**Finding a crystal with a given formation energy among crystals of space group Pmmn that contain palladium**

The target is a formation energy of -0.385 eV/atom, within 0.030 eV/atom. The candidates are 12 crystals of space group Pmmn that contain palladium. Each is calculated in turn with PBE in VASP.

The table gives the volume per atom for each candidate. These values come from earlier calculations.

| candidate | volume per atom (Å³) |
|---|---|
| Pd4SiGe | 14.91 |
| TiAgPd2 | 15.78 |
| FePd3 | 14.68 |
| HfPd4Si | 15.80 |
| ZrNb2Co2Pd7 | 15.25 |
| Cr3Cu4Pd5 | 14.10 |
| Nb2VNi2Pd7 | 14.69 |
| AuPd3Pt | 15.85 |
| Pd4SiPb | 16.84 |
| NbV2Ni4Pd5 | 13.63 |
| Y2CoPdSi2 | 17.88 |
| Lu2NiPdGe2 | 17.89 |

Among crystals of space group Pmmn that contain palladium, a larger volume per atom mostly goes with a lower formation energy. Earlier results show this. We use it to pick the next candidate.

The search begins with Y2CoPdSi2. It gives -0.846 eV/atom.

The value falls short of the target. We pick a smaller volume per atom. TiAgPd2 has 15.78 Å³ and yields -0.408 eV/atom.

That is the crystal we wanted. The search took two runs.